### Searching crystals of space group P4/mmm for a chosen elastic constant C44

We have 9 crystals of space group P4/mmm. We want one with an elastic constant C44 of 36.62 GPa, give or take 2.00 GPa. Each candidate is calculated separately with EAM in LAMMPS. Before we start, let us look at what is known. Earlier calculations provide the volume per atom of each candidate. The table lists them.

| candidate | volume per atom (Å³) |
|---|---|
| Fe2CoNi5 | 11.12 |
| Fe2CoPd5 | 13.66 |
| Fe6PdPt | 12.30 |
| Al5Co | 15.66 |
| Al9CuAg2 | 16.32 |
| Co7Pd6Pt | 13.12 |
| Fe2CoPt5 | 13.40 |
| Ta2Al5Ag | 16.87 |
| NiAg | 14.54 |

Earlier work on crystals of space group P4/mmm gives us a hint. If the volume per atom is larger, the elastic constant C44 is mostly lower. We follow this hint when choosing.

Let us begin with Co7Pd6Pt. Its elastic constant C44 is 96.07 GPa. The value lies above the target. The next candidate should have a larger volume per atom. Ta2Al5Ag has 16.87 Å³, and it gives 34.40 GPa. A linear estimate from the last two results places the target near a volume per atom of 16.74 Å³. The closest remaining candidate is Al9CuAg2, at 16.32 Å³, giving 37.30 GPa. This crystal fits. The search is over.